The aim is to find the share of Zr replaced by Hf at which the Debye temperature of ZrN (rock salt) reaches 670 K, within 8 K. This is determined with PBEsol calculations in VASP 6.6.1. Runs are available at 0, 25, 50, 75 and 100 % and at no intermediate or further settings.

The run at 25 % is the first and gives 617 K. The first value is under the target. To find which way to go, 0 % is tried next, which gives 673 K. This meets the target within the tolerance. The search stops here, with two runs made in total.